# Screening crystals of space group P3m1 that contain arsenic by density

Search across 9 crystals of space group P3m1 that contain arsenic. Target density: 4.92 g/cm³ ± 0.07 g/cm³. Each candidate is run with r2SCAN in VASP.

Candidates with their known mean atomic mass:

```
candidate	mean atomic mass (u)
AlGa2Sb2As	80.8
B3Sb2As	58.5
Ga4SbAs2P	72.7
MgSiAs2	50.6
Al3GaSb2As2	68.0
Al5GaSb3As3	66.2
GaIn2SbAs2	95.2
Ga5InSb4As2	91.7
Al2Ga6AsP7	47.8
```

Guide for the selection: in earlier results for crystals of space group P3m1 that contain arsenic, mean atomic masses and densities mostly rise together.

Al3GaSb2As2 is run first and gives 4.34 g/cm³. The result is below target, so AlGa2Sb2As, with a higher mean atomic mass of 80.8 u, is next. It gives 4.96 g/cm³. That matches the target of 4.92 g/cm³, so this crystal is the answer. Search closed after two runs.